Which of 10 crystals of three elements has a density of 6.99 g/cm³, within 0.20 g/cm³? We answer this by calculating the density of one candidate after another with MACE-MPA-0 in MACE. For each candidate, the mean atomic mass is available in advance, as listed below.

```json
[
  {"candidate": "HfCrC", "structure": "Pnma", "mean atomic mass (u)": 81},
  {"candidate": "CoNiSn2", "structure": "Pnnm", "mean atomic mass (u)": 89},
  {"candidate": "V6FeNi", "structure": "Pm-3", "mean atomic mass (u)": 53},
  {"candidate": "CoNiSi", "structure": "Amm2", "mean atomic mass (u)": 49},
  {"candidate": "Cu3AuO2", "structure": "R-3m", "mean atomic mass (u)": 70},
  {"candidate": "BSbO4", "structure": "I-4", "mean atomic mass (u)": 33},
  {"candidate": "Si3Ge2Sn3", "structure": "R3m", "mean atomic mass (u)": 73},
  {"candidate": "Pb3SeS2", "structure": "Immm", "mean atomic mass (u)": 127},
  {"candidate": "Ga2Ni3Sn2", "structure": "Cm", "mean atomic mass (u)": 79},
  {"candidate": "YMnO3", "structure": "R-3c", "mean atomic mass (u)": 38}
]
```

The choice of candidates follows a trend from earlier results for crystals of three elements: a higher mean atomic mass mostly comes with a higher density. We start with CoNiSn2, which gives 8.49 g/cm³. The value is too high. We therefore turn to Cu3AuO2, whose mean atomic mass is lower at 70 u, and obtain 8.14 g/cm³. This is above the target, so a crystal with a lower mean atomic mass is next: V6FeNi, with 53 u. It gives 7.08 g/cm³. This crystal is therefore the one sought, found after three runs.